Which of 14 crystals of three elements has an effective electron mass of 0.59 mₑ, within 0.04 mₑ? The effective electron mass is calculated for one candidate at a time, with AM05 in Quantum ESPRESSO. The geometry was not relaxed here. That step used PBEsol beforehand. Each candidate has a known minimum direct gap. These values come from earlier calculations and are listed below.

```
candidate	structure	minimum direct gap (eV)
TiHgO3	R-3c	1.39
Hf2GeO6	C2	4.37
LiH2N	I-4	3.56
LaCuO2	R-3m	2.45
Si2GeO6	C222	4.72
AlGa4P5	R3m	1.75
CaCO3	R-3c	5.12
NaLaO2	R-3m	4.42
Cd3Se2S	I-4m2	0.65
CaMgTe2	P3m1	2.41
NaBCl4	Cmcm	5.99
NaBBr4	Cmcm	4.43
NaScO2	R-3m	4.73
Na2CuBr3	P-3m1	1.45
```

For crystals of three elements, earlier results help. When the minimum direct gap is larger, the effective electron mass is mostly larger as well. The choice follows this trend. We start with NaScO2. The result is 1.12 mₑ. The value is above the target. Next is CaMgTe2, with a smaller minimum direct gap of 2.41 eV. It gives 0.22 mₑ. Next comes a linear estimate: a minimum direct gap of about 3.36 eV. That points to LiH2N, whose minimum direct gap is 3.56 eV. It gives 0.56 mₑ. The result matches 0.59 mₑ within the tolerance. The search among the crystals stops here.